We look among 10 crystals that contain aluminium for one with a formation energy of -0.282 eV/atom, to within 0.040 eV/atom. Each candidate is calculated separately with PBEsol in VASP. The table below lists the volume per atom of each candidate, taken from earlier calculations.

```
candidate          volume per atom (Å³)
Al4In6As2P7N (Pm)                 22.65
Al2Ga3Bi2P3 (R3m)                 24.46
Al4CuAg (Cmmm)                    17.34
AlAgS2 (R3m)                      17.98
Al2GaPN2 (Cm)                     13.38
AlGa2InSb4 (Amm2)                 30.24
YAlGaInN4 (Cm)                    13.69
Y4AlGaN6 (R3)                     15.03
MgAl2Se4 (I-42m)                  24.73
AlInBSb3 (Cm)                     26.53
```

For crystals that contain aluminium, previous results indicate that the formation energy mostly rises with the volume per atom: a larger volume per atom tends to mean a higher formation energy. The choice of candidate follows this trend.

First up is AlAgS2, with a calculated formation energy of -0.716 eV/atom.

To bring the value up toward the target, we try a larger volume per atom. Al4In6As2P7N, at 22.65 Å³, gives -0.254 eV/atom.

This crystal meets the target of -0.282 eV/atom within the tolerance, so it is the one we were looking for, found after two runs.